For CaO (rock salt), an entropy at 298 K of 19.68 J/(K·mol of atoms) is wanted, within 0.20 J/(K·mol of atoms). The pressure that gives it is found from PET-OMAD-S calculations in UPET 0.3.1. Calculations can be carried out at 0, 4, 8, 12 and 16 GPa, and at no other settings.

At 8 GPa, a first value of 18.77 J/(K·mol of atoms) is obtained.

This result is too low. To find the direction, a second run is needed. At 12 GPa, it gives 18.03 J/(K·mol of atoms).

A straight line through the last two results points to about 3.1 GPa. The closest available setting, 4 GPa, gives 19.62 J/(K·mol of atoms).

The target of 19.68 J/(K·mol of atoms) is therefore reached within the tolerance. The search stops here.